At which biaxial strain in the (100) plane does the volume per atom of Co2NiRuSi8 (P2/m) reach 13.215 Å³, within 0.010 Å³? To answer this, we ran PBE calculations in the unnamed code. We only have calculations at -3.6, -2.4, -1.2 and 0 %, so those are the settings to choose from.

We start at −2.4 %, which gives 13.266 Å³.

The value so far is too high. Since stretching a crystal usually gives it more volume, the next setting to try is −3.6 %, which gives 13.211 Å³.

That counts as a match for the target, and the search ends here after two runs.